For NbSe2 (single layer), we vary the biaxial strain in its plane and calculate the maximum zone-centre phonon frequency without LO shift with PET-OMat-S in UPET 0.3.1 until it meets 278.04 cm⁻¹, within 0.70 cm⁻¹. For this question, the workflow performs runs at -0.5, 0, +0.5 and +1 % and at no intermediate setting.

Starting at 0 %, the calculation gives 283.33 cm⁻¹. The value lies above the target. A single run gives no direction, so we try +1 % next and obtain 273.39 cm⁻¹. The last two runs, joined by a straight line, point to roughly +0.53 %. At +0.5 %, the nearest available setting, the result is 278.26 cm⁻¹. This value falls within the tolerance, and the search concludes.